The question is at which share of P replaced by Sb the volume per atom of GaP (zinc blende) reaches 26.12 Å³, within 0.70 Å³. Calculations with PBEsol in the unnamed plane-wave code answer it. The set of accessible settings is limited to 0, 12.5, 50, 87.5 and 100 %.

At 50 %, the first run gives 24.05 Å³. The value is too low. A single run cannot show the direction. So a second run is made at 0 %, giving 20.11 Å³.

By a straight line through the last two points, the target lies near 76 %. 87.5 % is the nearest setting available. It yields 27.40 Å³. The settings 50 % and 87.5 % are neighbours in the range. The target of 26.12 Å³ lies between their results. Neither result is within the tolerance. The closer one is 87.5 %, with 27.40 Å³. A straight line between the two results reaches the target at about 73 %.